For CdTe (wurtzite), the thickness of a film with (11-20) faces is changed until the band gap comes to 2.3 eV, within 0.1 eV. Method: PBEsol. Program: the unnamed code. Runs are available only at 4.6, 6.9, 9.2 and 11.5 Å.

At 6.9 Å, the first run gives 1.9 eV.

The value is below the target. With one run the direction is not known, so the second run is at 11.5 Å. Result: 1.5 eV.

Moving in that direction does not help. At 4.6 Å, on the other side, the result is 2.3 eV.

This is within the tolerance. The search ends.